Effect of biaxial strain in the (0001) plane on the strain normal to the plane of ZrHfS4 (P-3m1)

Target: a strain normal to the plane of 0.6 % for ZrHfS4 (P-3m1), within 0.1 %. Setting varied: biaxial strain in the (0001) plane. Method: PBE+D3(BJ) in VASP. Keep in mind that the calculations are available at -1.6, -0.8, +0.8 and +1.6 % and at no other settings.

Starting at -0.8 %, we obtain 0.3 %.

The current value is too low, and a crystal that is stretched in a plane usually gets thinner across it. This points to -1.6 % as the next setting. The run gives 0.6 %.

That meets the target within the tolerance, which ends the search after two runs.